From 8 films that contain magnesium, a crystal is to be identified whose ionisation energy is 3.465 eV, within 0.070 eV. The ionisation energy is obtained one candidate at a time from HSE06+D3(BJ) calculations in VASP. The structures entering these calculations were taken from an earlier relaxation with PBEsol. Earlier calculations provide the band gap for every candidate, as shown below.

| candidate | crystal structure | film | band gap (eV) |
|---|---|---|---|
| MgSnO2(010) | P2_1/m | 5.3 Å | 2.284 |
| Mg2Ge(111) | antifluorite | 18.4 Å | 0.773 |
| Mg4TeSe3(010) | Cm | 6.5 Å | 3.565 |
| MgF2(001) | rutile | 4.6 Å | 7.588 |
| MgO(11-20) | wurtzite | 8.3 Å | 4.575 |
| MgZn3SeS3(010) | Cm | 9.7 Å | 3.731 |
| MgZn2O3(10-10) | – | 10 Å, Zn at the surface | 1.059 |
| MgGeN2(11-20) | P3m1 | 9.6 Å | 1.973 |

Since earlier results for films that contain magnesium show that a larger band gap mostly accompanies a higher ionisation energy, this relation serves as a guide in choosing among the candidates. The search begins with MgZn3SeS3(010). Its ionisation energy is calculated to be 6.775 eV. The value is too high. Taking Mg2Ge(111) next, whose band gap is 0.773 eV and thus smaller, gives 3.482 eV. This lies within the tolerance, and the crystal is accordingly the one sought.